## The ionisation energy of ZrNCl (single layer) as a function of biaxial strain in its plane

The goal is an ionisation energy of 6.423 eV for ZrNCl (single layer), within 0.020 eV. We vary the biaxial strain in its plane and calculate with WC in SIESTA 5.4.2. Calculations are available only at -2.4, -1.2, 0, +1.2 and +2.4 %.

The search begins at 0 %, with a result of 6.296 eV. The value lies below the target. A second run, at -2.4 %, gives 6.139 eV and shows the direction. A straight line through the last two points meets the target near +1.9 %. We take +2.4 %, the nearest setting, which gives 6.452 eV. The results at 0 % and +2.4 % lie on either side of the target. A run at +1.2 % gives 6.372 eV. Between the neighbouring settings +1.2 % and +2.4 %, the result passes through the target of 6.423 eV. Neither setting is within the tolerance. The nearest result is 6.452 eV at +2.4 %. By linear interpolation, the target would be reached at about +2.0 %.